Finding the biaxial strain in the (001) plane that gives BP (zinc blende) the wanted volume per atom

We seek the biaxial strain in the (001) plane at which BP (zinc blende) attains a volume per atom of 12.04 Å³ to within 0.02 Å³, determining it through PBE calculations in Quantum ESPRESSO. Calculations are available only at 0, +0.8, +1.6 and +2.4 %, so the answer has to be drawn from these settings.

At +0.8 %, the initial calculation yields 11.90 Å³. The result so far was too low, and since stretching a crystal usually gives it more volume, the next run used +2.4 %, which gave 12.19 Å³.

On a linear estimate the target lies at about +1.57 %, and at +1.6 %, the nearest setting available, one obtains 12.04 Å³. Since this meets the target of 12.04 Å³ within the tolerance, the search ended here, having required three runs in all.